Finding a crystal of the desired formation energy among crystals that contain gallium

Among 12 crystals that contain gallium, one was sought whose formation energy came to −0.27 eV/atom, to within 0.04 eV/atom. The candidates were calculated one by one with LDA, using VASP.

The table below lists the volume per atom of the candidates, taken from earlier calculations.

| candidate | structure | volume per atom (Å³) |
|---|---|---|
| Ga5InSb3As3 | P3m1 | 25.83 |
| AlGa2In3P6 | Cm | 22.24 |
| Ga3InSb2As2 | Amm2 | 26.28 |
| Al3Ga5As5P3 | P3m1 | 21.32 |
| Li5GaTeN2 | P4/mmm | 14.77 |
| Ga3AlN4 | Cm | 10.89 |
| Ta2GaMo | Heusler | 15.95 |
| ScGa2InO6 | R3 | 10.54 |
| GaIn6Sb7 | R3 | 32.79 |
| AlGa2InS6 | R3 | 18.26 |
| YGaInN3 | Cm | 14.28 |
| Al2GaAsN2 | Imm2 | 13.42 |

Among crystals that contain gallium, a larger volume per atom had mostly gone with a higher formation energy in earlier results. The choice of candidates followed this trend. A first calculation, for YGaInN3, gave a formation energy of −0.89 eV/atom. The result fell short of the target, and a candidate with a larger volume per atom was chosen, Al3Ga5As5P3 at 21.32 Å³. This gave −0.40 eV/atom. A straight line through the two most recent results met the target at a volume per atom of about 23.19 Å³. Since AlGa2In3P6 came nearest with 22.24 Å³, it was taken next and gave −0.32 eV/atom. Since the result was too low, the search moved to Ga5InSb3As3, a crystal with a larger volume per atom of 25.83 Å³. Its value was −0.16 eV/atom. After four runs, the search was brought to a close with no crystal found. The results gathered up to that point, read according to the guiding rule, placed the volume per atom of the sought crystal between 22.24 Å³ and 25.83 Å³. No remaining candidate had a value in that interval, and the closest result had been −0.32 eV/atom for AlGa2In3P6.